Target: a minimum direct gap of 0.644 eV, within 0.100 eV, among 12 crystals of space group P-3m1. Candidates are computed in turn with PBEsol in CP2K 2026.2. All crystal structures had been relaxed with another method, r2SCAN, before these runs.

The table gives the known mean atomic mass for every candidate.

```
candidate   mean atomic mass (u)
MgHfIn2O6                   52.8
MgSc2HfO6                   38.9
Zr2HfO6                     50.8
Sc2O3                       27.6
Hf2SN2                      83.4
HfTi2Pb3O9                  69.3
SiGe                        50.4
Pb6Te5Se                   163.3
Hf2SeN2                     92.8
Ca2SiO4                     24.6
K2GeF6                      29.4
La2YScO6                    50.8
```

Among crystals of space group P-3m1, those whose mean atomic mass is higher have mostly shown a smaller minimum direct gap in earlier results. The search uses this as a guide.

First up is MgSc2HfO6, at 3.441 eV. To come down, the next choice is Hf2SN2, whose mean atomic mass of 83.4 u is higher. It gives 1.907 eV. This is too high. The next candidate should have a higher mean atomic mass. Hf2SeN2, at 92.8 u, gives 1.779 eV. The result is too high. Next comes Pb6Te5Se, whose mean atomic mass is higher (163.3 u). It gives 0.620 eV. This crystal fits the target, so the search stops here.